The goal is a formation energy of -0.68 eV/atom, with a tolerance of 0.02 eV/atom. We go through 11 crystals that contain phosphorus one at a time and calculate the formation energy with AM05 in SIESTA.

The following table lists the volume per atom for each candidate, taken from earlier calculations.

| candidate | structure | volume per atom (Å³) |
|---|---|---|
| RbAu3PI | P3m1 | 32.05 |
| Ga2AsP | Cm | 21.88 |
| AlGa3Sb3P | Cm | 26.87 |
| AlGa2AsP2 | P3m1 | 21.44 |
| RbAu3PBr | P3m1 | 28.42 |
| Mg3Cu2P2S | P4/mmm | 15.94 |
| NbCrP8 | C2 | 15.82 |
| GaIn2AsP2 | Cm | 25.01 |
| Al2PN | P3m1 | 15.08 |
| In4AsP3 | P-4m2 | 26.65 |
| FePO3 | R3m | 12.54 |

Among crystals that contain phosphorus, a larger volume per atom mostly goes with a higher formation energy, according to earlier results. The search uses this to choose among the candidates.

A calculation on AlGa3Sb3P opens the search and returns -0.17 eV/atom. Since the value is too high, the next choice is Mg3Cu2P2S, with a smaller volume per atom of 15.94 Å³. The calculation returns -0.55 eV/atom. The result lies above the target. We move to a smaller volume per atom and take FePO3 (12.54 Å³), which yields -1.30 eV/atom. Joining the last two results by a straight line gives a volume per atom of roughly 15.35 Å³. We take Al2PN (15.08 Å³), the nearest candidate left, and obtain -0.67 eV/atom. This crystal is the one the search looks for, so the search ends here.